### Crystals of space group P4_2/mcm screened by formation energy

One candidate at a time, PBEsol calculations in VASP 6.6.1 give the formation energy of 9 crystals of space group P4_2/mcm until one reaches −1.086 eV/atom, within 0.080 eV/atom. The volume per atom of every candidate is known from earlier calculations and listed below.

```
candidate,volume per atom (Å³)
KNbF6,16.88
Cs2TiAg2Te4,34.25
ScAl2BiO6,10.06
Sb2O3,14.65
Cs2TiAg2S4,26.58
KBiF6,17.85
Cs2TiAg2Se4,29.30
GaTlTeSe,27.48
LaAl2BiO6,10.73
```

In earlier results on crystals of space group P4_2/mcm, volumes per atom and formation energies mostly rise together: a larger volume per atom, a higher formation energy. That guides the choice. To begin, GaTlTeSe was calculated. It gives −0.416 eV/atom. The last result is above the target, so the search moves to a smaller volume per atom. KBiF6, with 17.85 Å³, gives −2.212 eV/atom. Linear estimate from the last two results: a volume per atom near 23.89 Å³. Of the remaining candidates, Cs2TiAg2S4, at 26.58 Å³, comes nearest. Result: −1.049 eV/atom. That matches −1.086 eV/atom within the tolerance, so this is the crystal.